## Search over strain along [0001] under uniaxial stress for a target density of SrScCu10 (P6/mmm)

It is to be determined at which strain along [0001] under uniaxial stress the density of SrScCu10 (P6/mmm) is 7.121 g/cm³, with a tolerance of 0.006 g/cm³. PET-OMat-S calculations in UPET are used for this. The runs are limited to -3, -1.5, 0, +1.5 and +3 %, and no other settings can be calculated.

A first run was made at 0 %, giving 7.096 g/cm³.
It is known that stretching a crystal usually lowers its density. As the current value is too low, -1.5 % is chosen for the next run, and a value of 7.125 g/cm³ is obtained.
The tolerance is met, so the search is ended here.
The setting that would give exactly 7.121 g/cm³ is estimated at about -1.29 % by interpolation between the runs.